# Matching a wanted band gap in ZnSiN2 (P3m1) by changing the thickness of a film with (11-20) faces

I search for the thickness of a film with (11-20) faces that gives ZnSiN2 (P3m1) a band gap of 2.363 eV, within 0.009 eV. The runs use HSE06@PBE in GPAW. The geometries are those relaxed with PBE, a separate step with another method. I can run the calculations at 4.6, 7.7, 10.7 and 13.8 Å and at no other settings.

The first result, at 4.6 Å, is 2.491 eV. The first run was made at an extreme of the available settings, and the value obtained was too high. Only the settings on one side therefore remain, and 10.7 Å is taken next. It gives 2.364 eV. It falls within the tolerance, which ends the search after two runs.